Which of 8 crystals of space group Pm has a maximum zone-centre phonon frequency without LO shift of 839.71 cm⁻¹, within 20.00 cm⁻¹? We calculate the maximum zone-centre phonon frequency without LO shift of one candidate at a time with PET-OMat-S in UPET 0.3.1. The following table collects the volume per atom of each candidate, as known from earlier calculations.

```
candidate     volume per atom (Å³)
Hf2SiPbO8                   11.959
ScGeSnSb3Te8                32.355
IrRu7Si6Ge2                 14.024
Au3Pd3Sn2                   18.049
Nb3CoNi4Si4                 13.075
Al2Ga2PN3                   13.310
ZrHfV2Si4                   15.293
NiCu5Sn2                    14.111
```

For crystals of space group Pm, earlier results link the two properties in opposite directions: where the volume per atom is larger, the maximum zone-centre phonon frequency without LO shift is mostly lower. That pattern steers the search.

First up is ScGeSnSb3Te8, yielding 211.10 cm⁻¹. Since the value lies below the target, we choose ZrHfV2Si4 for its smaller volume per atom, 15.293 Å³. Its result is 429.86 cm⁻¹. To raise the value, we try Hf2SiPbO8, with a volume per atom of 11.959 Å³, which is smaller. It returns 831.04 cm⁻¹. Hf2SiPbO8 gives 831.04 cm⁻¹, close enough to 839.71 cm⁻¹, so we stop here.